This search determines the strain along [100] under uniaxial stress that brings the mean nearest-neighbour distance of GaCuSe2 (I-42d) to 2.4182 Å, within 0.0004 Å. Calculations use r2SCAN and are performed in the unnamed plane-wave code. Runs are available only at the following settings: -1.6, -0.8, 0, +0.8 and +1.6 %.

Starting at 0 %, the result is 2.4139 Å.

The current result is too low. It is known that stretching a crystal usually moves its atoms apart. Accordingly, +1.6 % is chosen next. Result: 2.4182 Å. This meets the target: at +1.6 % the value is 2.4182 Å. The search used two runs.